### Matching a required band gap of PtS2 (CdI2 type) through the number of layers

The aim of this part was to find the number of layers at which the band gap of PtS2 (CdI2 type) reached 0.50 eV, within 0.06 eV. To answer this, calculations were run with PBE+D3(BJ) in GPAW 26.7.0. Calculations could be done only for the settings 1, 2, 3 and 4 layers, and no values between or beyond these were available.

The first run, at 4 layers, gave 0.38 eV. Since the first run had been at the end of the available settings and its value was too low, the remaining candidates all lay on one side. Running 2 layers next gave 0.74 eV.

With the target between the results at 2 layers and 4 layers, the next setting was 3 layers, between those two. The run gave 0.53 eV. Since this lay within the tolerance, no further runs were needed, and three runs had been made in total.